On the share of P replaced by N needed for a given mean nearest-neighbour distance in GaP (wurtzite)

To find the share of P replaced by N that brings the mean nearest-neighbour distance of GaP (wurtzite) to 2.209 Å within 0.020 Å, runs with PET-OMat-S in UPET 0.3.1 are made at several settings. Runs could be performed at 0, 16.7, 66.7, 83.3 and 100 % and at no other settings.

The first run, at 100 %, gives 1.967 Å. With the first run placed at the extreme end of the range and its result too low, the search could only move in one direction. 83.3 % was therefore tried next, giving 2.007 Å.

The last step went the right way but not far enough, so the next run is at 66.7 %, further on. It gives 2.053 Å. By a linear estimate from the last two runs, the target lies at about 10 %. At 16.7 %, the nearest setting available, the value is 2.214 Å. The result falls within the tolerance, which concluded the search.